For Sc3PbC (Pm-3m), we look for the biaxial strain in the (001) plane that brings the mean nearest-neighbour distance to 2.4684 Å, allowing a tolerance of 0.0020 Å. Each run is a PET-MAD-S 1.6 calculation in UPET 0.3.1. Calculations can be run only at the settings -1.5, -0.75, 0, +0.75 and +1.5 %.

We start with 0 % and obtain 2.4620 Å. We know that stretching a crystal usually moves its atoms apart. With the current value too low, this points to +0.75 % as the next setting, and the run there gives 2.4682 Å. That lies close enough to the target of 2.4684 Å, and the search is complete after two runs.